The aim is to find, among 13 films that contain magnesium, one with a surface energy of 2.195 J/m² to within 0.040 J/m². Each candidate is calculated in turn with MACE-MPA-0 in MACE 0.3.16. Known values of the mean nearest-neighbour distance, from earlier calculations, are as follows:

```json
[
  {"candidate": "MgCd4Te4S(010)", "crystal structure": "Cm", "film": "9.1 Å", "mean nearest-neighbour distance (Å)": 2.696},
  {"candidate": "MgSn(100)", "crystal structure": "Pmmn", "film": "5.3 Å", "mean nearest-neighbour distance (Å)": 2.977},
  {"candidate": "MgSnO3(0001)", "crystal structure": "R-3", "film": "4.8 Å", "mean nearest-neighbour distance (Å)": 1.956},
  {"candidate": "Mg2AlAgS4(100)", "crystal structure": "I-42m", "film": "8.5 Å", "mean nearest-neighbour distance (Å)": 2.310},
  {"candidate": "Mg2ZnHgO4(010)", "crystal structure": "Amm2", "film": "15.9 Å", "mean nearest-neighbour distance (Å)": 2.000},
  {"candidate": "MgCu4P2(001)", "crystal structure": "P4_2/mnm", "film": "3.7 Å", "mean nearest-neighbour distance (Å)": 2.307},
  {"candidate": "Mg3Zn2O5(100)", "crystal structure": "C2/m", "film": "4.3 Å", "mean nearest-neighbour distance (Å)": 1.910},
  {"candidate": "Mg4Sb2O(001)", "crystal structure": "I4/mmm", "film": "21.6 Å", "mean nearest-neighbour distance (Å)": 2.397},
  {"candidate": "MgZnSeS(11-20)", "crystal structure": "P3m1", "film": "4.0 Å", "mean nearest-neighbour distance (Å)": 2.344},
  {"candidate": "BaMgGe(100)", "crystal structure": "P4/nmm", "film": "9.3 Å", "mean nearest-neighbour distance (Å)": 2.974},
  {"candidate": "MgScGaO4(11-20)", "crystal structure": "R3m", "film": "4.9 Å", "mean nearest-neighbour distance (Å)": 1.949},
  {"candidate": "Mg2Sc6O(111)", "crystal structure": "Fm-3m", "film": "5.2 Å", "mean nearest-neighbour distance (Å)": 2.443},
  {"candidate": "MgGaNi2(110)", "crystal structure": "Heusler", "film": "6.2 Å", "mean nearest-neighbour distance (Å)": 2.502}
]
```

The choice is guided by earlier results for films that contain magnesium: where the mean nearest-neighbour distance is larger, the surface energy is mostly lower.

1. Starting with MgGaNi2(110), we obtain 1.204 J/m².
2. Since the value is below the target, we turn to MgScGaO4(11-20), with a smaller mean nearest-neighbour distance of 1.949 Å. It returns 1.192 J/m².
3. The result for MgScGaO4(11-20) moved away from the target, against the rule of thumb, so the mean nearest-neighbour distance is not all that counts. The search continues. Since the value is below the target, we turn to Mg3Zn2O5(100), with a smaller mean nearest-neighbour distance of 1.910 Å. It returns 2.219 J/m².

This is within the tolerance, so this crystal is the one sought.